We search 10 crystals of space group Cm for a maximum zone-centre phonon frequency without LO shift of 604.90 cm⁻¹, allowing 20.00 cm⁻¹. One candidate at a time is calculated with PET-OMat-S+D3(BJ) in UPET. The following table gives the known mean atomic mass for every candidate.

```
candidate    mean atomic mass (u)
Sb4Te3Se2S                    106
GaAlSb2                        85
YSc2In3N6                      51
Ga5InSe4S2                     70
BiSb5Te6Se3                   121
Sn5Se7S3                       83
Sc2GaIn2N5                     46
Bi3SbTe5S                     142
As4Te3S3                       78
GaIn3Se3S                      85
```

Guide for the search: in earlier results for crystals of space group Cm, a higher mean atomic mass mostly came with a lower maximum zone-centre phonon frequency without LO shift.

We start with As4Te3S3 and obtain 300.09 cm⁻¹. Too low, so we move to a lower mean atomic mass. For Sc2GaIn2N5, with 46 u, the result is 593.26 cm⁻¹. Its value matches the target of 604.90 cm⁻¹ within the tolerance, so this is the crystal we were looking for.